Search over biaxial strain in the (100) plane for a wanted minimum direct gap of Si2GeO6 (C222)

For Si2GeO6 (C222), the biaxial strain in the (100) plane was sought at which the minimum direct gap equalled 4.58 eV to within 0.02 eV. The runs used PBE+D3(BJ) in VASP. These calculations started from structures that had already been relaxed with PBEsol. Runs were possible only at the following settings: -2, -1, 0, +1 and +2 %.

A first calculation was made at 0 %. The result was 4.69 eV. The value was above the target. Since one run gave no direction, a second run followed at -2 %, giving 4.86 eV.

A linear estimate from the last two runs put the target at about +1.3 %, so the next run was made at the nearest available setting, +1 %. It gave 4.58 eV. With the result within the tolerance around the target of 4.58 eV, the search was complete after three runs.